### Finding the biaxial strain in its plane that gives Bi2Te3 (single layer) a desired band gap

For Bi2Te3 (single layer), we searched for the biaxial strain in its plane that brings the band gap to 0.96 eV, allowing a deviation of 0.02 eV, using PBE+D3(BJ) as implemented in CP2K. Runs are available at -1, 0, +1 and +2 % and at no other settings.

At 0 %, the starting point, the result is 1.06 eV. The result is above the target, but from one run the direction to take is unclear. A run at +1 % gives 0.96 eV. The result falls within the tolerance, so this setting is the one we keep.